The question here: at what share of Ru replaced by Ir does the density of Ru (hcp) reach 14.9 g/cm³, within 0.5 g/cm³? We answer it with PBEsol calculations in VASP. In this set of calculations, runs are possible at 0, 25, 50, 75 and 100 % and nowhere in between.

Starting at 100 %, we obtain 22.6 g/cm³. We started at the edge of the range and landed too high. From here the search can only go one way, so we try 50 %. This gives 17.8 g/cm³.

Going by a straight line through the two latest runs, the target sits at about 20 %. We run at 25 % and obtain 15.2 g/cm³. This is within the tolerance, and no further runs are needed.